At which biaxial strain in the (0001) plane does the minimum direct gap of LuYSe2F2 (R-3m) come to 2.404 eV, to within 0.020 eV? We answer this question with PBEsol calculations in SIESTA 5.4.2. Only the settings -1.6, -0.8, 0, +0.8 and +1.6 % may be used for runs. Intermediate values are not accessible.

Starting at 0 %, we obtain 2.602 eV. This is too high. With a single run the direction is not yet known, so a second run is made at +1.6 %. It gives 2.781 eV. A straight line through the last two runs reaches the target at about -1.77 %. The nearest available setting is -1.6 %, which gives 2.390 eV. This agrees with the target within the tolerance, and the search concludes.

We now collect the runs described above in a single table, keeping the order in which they were made.

| strain (%) | minimum direct gap (eV) |
|---|---|
| 0 | 2.602 |
| 1.6 | 2.781 |
| -1.6 | 2.390 |